### Finding the biaxial strain in its plane at which Sb2Te2Se (single layer) reached a chosen electron affinity

For Sb2Te2Se (single layer), we looked for the biaxial strain in its plane at which the electron affinity was 4.570 eV, give or take 0.020 eV. We ran PBEsol in VASP at one setting after another. We could only run calculations at 0, +1, +2 and +4 %, so we limited the search to these settings.

We started at 0 % and got 4.152 eV.

We had started at one end of the range, and the result there was already too low. Because no setting lay further out on that side, the search could only continue in the other direction. The next run used +1 % and returned 4.267 eV.

From the last two points, a straight line gave about +3.6 % for the target. The nearest available setting was +4 %. It gave 4.573 eV.

That result fell within the tolerance of the target, and we ended the search after three runs.